The aim is a minimum direct gap of 1.94 eV for Si2GeC5 (Cm), within 0.01 eV, by changing the strain along [100] under uniaxial stress. Each setting was calculated with r2SCAN, using GPAW. Keep in mind that we can only run the calculations at -2, -1, 0, +1 and +2 %, so the answer has to be one of those settings.

The first run, at 0 %, gives 2.05 eV.

The value is too high, but a single run cannot show which way the setting should change. A second run at -2 % gives 2.13 eV.

A linear estimate from the last two runs suggests +2.7 %. I ran the nearest available setting, +2 %, and got 1.94 eV.

This is close enough to the target of 1.94 eV, and the search ends after three runs.